## A crystal with a chosen elastic constant C11 from among crystals that contain oxygen

Using VASP 6.6.1 with PBEsol, we calculate the elastic constant C11 of 12 crystals that contain oxygen, one at a time, until one reaches 296.9 GPa within 9.0 GPa. Earlier calculations give the formation energy of each candidate, listed below.

```
candidate            formation energy (eV/atom)
BaO (NiAs type)                          -2.638
TlTcO4 (I4_1/a)                          -1.431
Ba2CaWO6 (I4/m)                          -2.928
LaClO (P4/nmm)                           -3.269
ScAlO3 (R3m)                             -3.354
Ba3ZrHf2O9 (P4/mmm)                      -3.458
Ba2ZnWO6 (Fm-3m)                         -2.570
CaSb2O6 (P-31m)                          -2.007
Ba2LiBrO6 (Fm-3m)                        -1.596
ScGa2InO6 (P-3m1)                        -2.314
NaLaTa2O6 (Fm-3m)                        -2.847
MgHfZnSnO6 (R3)                          -2.464
```

Among crystals that contain oxygen, a higher formation energy has mostly gone with a lower elastic constant C11 in earlier results. We use this to pick candidates.

The first candidate is NaLaTa2O6, with an elastic constant C11 of 423.5 GPa.

The result is above the target. Next is CaSb2O6, with a higher formation energy of -2.007 eV/atom, giving 248.7 GPa.

A straight line through the last two results puts the target at a formation energy of about -2.239 eV/atom. The closest remaining candidate is ScGa2InO6 (-2.314 eV/atom), which gives 293.6 GPa.

With this result the crystal meets the target of 296.9 GPa, and we stop after three runs.